Sought: the pressure that brings the minimum direct gap of HgI (I4/mmm) to 2.21 eV, within 0.01 eV. Each run uses r2SCAN+D3(BJ) in GPAW 26.7.0. Runs are restricted to 0, 1, 2 and 3 GPa, and the search is confined to these settings.

At 2 GPa, the first calculation gives 2.03 eV. That lies below the target. To find the direction, a second run is made at 0 GPa, and it gives 2.21 eV. Since the result is within the tolerance, the search ends.